I search for the biaxial strain in the (010) plane that brings the mean nearest-neighbour distance of Cr2MoSi6 (C222) to 2.483 Å ± 0.001 Å, calculating with PBEsol in GPAW. The settings I can compute are limited to -0.5, 0, +0.5 and +1 %.

The first run, at 0 %, gives 2.467 Å. So far the result is too low. Because stretching a crystal usually moves its atoms apart, the next run used +0.5 %. It gives 2.475 Å. A straight line through the last two runs reaches the target at about +1.00 %. The nearest available setting is +1 %, which gives 2.484 Å. This result lies within the tolerance of the target, and I stop after three runs.